# Determination of the share of Ti replaced by Hf required for a target lattice parameter a in TiNiSi (half-Heusler)

The aim was to identify the share of Ti replaced by Hf at which TiNiSi (half-Heusler) has a lattice parameter a of 5.6926 Å, within 0.0090 Å. To this end, PBEsol calculations were carried out with VASP. Only the settings 0, 25, 50, 75 and 100 % could be sampled in the calculations.

The search was started at 75 %, where 5.6733 Å was found.

A second run at 100 % was made to determine the direction, since the first value was too low. It yielded 5.7203 Å. The search ends without a suitable setting. The target of 5.6926 Å lies between the results for the neighbouring settings 75 % and 100 %, but neither of them is within the tolerance. The closest result, 5.6733 Å, is obtained with 75 %. Linear interpolation between the two results places the target at approximately 85 %.